Among 10 crystals of space group I-42d, we look for one with a maximum zone-centre phonon frequency without LO shift of 440.7 cm⁻¹ ± 8.0 cm⁻¹. Candidates are calculated one by one with HSE06 in the unnamed plane-wave code. Known values of mean atomic mass for all candidates:

```
candidate  mean atomic mass (u)
CdGeP2                    61.75
CuBiS2                    84.16
AlCuS2                    38.66
SiPbAs2                   96.28
CuInS2                    60.62
SiSnP2                    52.19
MgGeAs2                   61.69
GaCuSe2                   72.80
MgHgTe2                  120.02
NaAlTe2                   76.29
```

Among crystals of space group I-42d, a higher mean atomic mass has mostly gone with a lower maximum zone-centre phonon frequency without LO shift in earlier results, and the search uses this. The search starts with MgHgTe2, which yields 253.8 cm⁻¹. Since the value falls short of the target, we pick GaCuSe2, with a lower mean atomic mass of 72.80 u. Its result is 247.7 cm⁻¹. Contrary to what its mean atomic mass suggests, the value for GaCuSe2 moved away from the target. Factors other than the mean atomic mass matter, and the search goes on. To raise the value, the next choice has a lower mean atomic mass: AlCuS2, with 38.66 u, giving 443.4 cm⁻¹. This is the crystal the search was looking for. It took three runs.